# Finding the right biaxial strain in the (010) plane for a chosen density in Mg6ZnCdO8 (P2/m)

Calculations with r2SCAN, run in GPAW, are used here to find the biaxial strain in the (010) plane that brings the density of Mg6ZnCdO8 (P2/m) to 4.657 g/cm³ within 0.007 g/cm³. Not every setting is open to calculation. Runs can be carried out at 0, +0.5, +1 and +1.5 % only.

To begin with, a calculation at +1 % yields 4.673 g/cm³. It is well established that stretching a crystal usually lowers its density. Given that the current value is too high, +1.5 % is the natural next choice, and it yields 4.639 g/cm³. The search ends without a match. The settings +1 % and +1.5 % are neighbours, and the target of 4.657 g/cm³ lies between their results, yet neither comes within the tolerance. The closer of the two is +1 %, with 4.673 g/cm³, and a straight line between the two results reaches the target at about +1.24 %.